The task is to find which of 14 crystals of space group P1 has a band gap of 2.7 eV, within 0.1 eV. The band gap is calculated for one candidate at a time, with LDA in SIESTA.

Earlier calculations supply the mean nearest-neighbour distance. The table gives it for every candidate.

\begin{tabular}{lr}
\hline
candidate & mean nearest-neighbour distance (Å) \\
\hline
YSc2GaN4 & 2.1347 \\
Ga6AsP3N2 & 2.0939 \\
YSc2InN4 & 2.2351 \\
Ga6As3PN2 & 2.1114 \\
GaIn2Se3 & 2.5137 \\
Mg2Zn2Br3Cl5 & 2.4952 \\
Zn2Cd4Te5S & 2.5748 \\
YSc2AlN4 & 2.0976 \\
Al3GaPb2O8 & 1.8443 \\
Mg4SiGe2SnN8 & 1.8887 \\
Mg4Si2GeSnN8 & 1.8493 \\
Si3Ge5 & 2.3924 \\
Ga4In4As3P5 & 2.4281 \\
ScAl6GaN8 & 1.8897 \\
\hline
\end{tabular}

Earlier results cover crystals of space group P1. In them, a smaller band gap usually accompanies a larger mean nearest-neighbour distance. That trend guides which candidate comes next. Ga6AsP3N2 is calculated first. Its band gap is 1.5 eV. That is too low. The next candidate has a smaller mean nearest-neighbour distance. It is Mg4SiGe2SnN8, with a mean nearest-neighbour distance of 1.8887 Å. It gives 2.7 eV. It matches the target of 2.7 eV. The search stops after two runs.